This section finds the pressure that gives Mg7ZnO8 (P2/m) a band gap of 4.87 eV. The tolerance is 0.01 eV. LAK calculations in VASP are used. All structures had first been relaxed using PBE. Runs are possible only at 0, 1.5, 3 and 4.5 GPa.

At 0 GPa, the first run gives 4.64 eV.

The search started at an end of the range. That result is too low. The remaining settings all lie on one side. We run 1.5 GPa next and obtain 4.72 eV.

Drawing a straight line through the last two results gives about 4.3 GPa. At 4.5 GPa, the nearest setting, the result is 4.86 eV.

That is close enough to 4.87 eV. No further runs are needed.